One of 9 crystals of three elements with a minimum direct gap of 3.8 eV, within a tolerance of 0.1 eV, is sought. The candidates are calculated in turn with mBJ, using VASP 6.6.1. The crystal structures had been relaxed beforehand with PBE. Values of the mean atomic mass, known beforehand for every candidate, are collected in the following table.

| candidate | mean atomic mass (u) |
|---|---|
| GaInN2 (R3m) | 53 |
| SnSiO4 (I4_1md) | 35 |
| Ga2SeS (Pmn2_1) | 63 |
| LiAgF2 (P3m1) | 38 |
| Al4GaN5 (R3m) | 25 |
| HfSn3O8 (Cmmm) | 55 |
| ZnIn2Se4 (I-4) | 87 |
| ScInO3 (P6_3/mmc) | 42 |
| Mg5Te3Se2 (R3m) | 66 |

Among crystals of three elements, earlier results indicate that the minimum direct gap is mostly smaller where the mean atomic mass is higher. The candidates are selected with this in mind.

The search begins with HfSn3O8, and its minimum direct gap is found to be 3.4 eV. To raise the result, a crystal with a lower mean atomic mass is required, and GaInN2, with 53 u, is selected. It gives 1.0 eV. Against the expectation from the rule of thumb, the value for GaInN2 lies further from the target. It follows that the mean atomic mass is not all that matters, and further candidates are examined. To raise the result, a crystal with a lower mean atomic mass is required, and Al4GaN5, with 25 u, is selected. It gives 4.0 eV. The value is too high. The next candidate is therefore SnSiO4, whose mean atomic mass is higher, at 35 u, and for which 3.8 eV is obtained. The search is concluded with SnSiO4, whose value of 3.8 eV satisfies the target of 3.8 eV.